Using PBE in ABINIT 10.8.3, I look for the strain along [001] under uniaxial stress at which CsCdF3 (cubic perovskite) reaches a density of 5.217 g/cm³, within 0.004 g/cm³. Available settings: 0, +1.2, +2.4 and +3.6 %. Calculations at other settings are not possible.

The first run, at 0 %, gives 5.306 g/cm³. The value so far is too high. Since stretching a crystal usually lowers its density, I moved to +1.2 %, which gives 5.276 g/cm³.

The linear estimate from the last two runs is about +3.6 %. I run the closest setting, +3.6 %, and get 5.216 g/cm³. It matches the target of 5.217 g/cm³ within the tolerance. Search complete.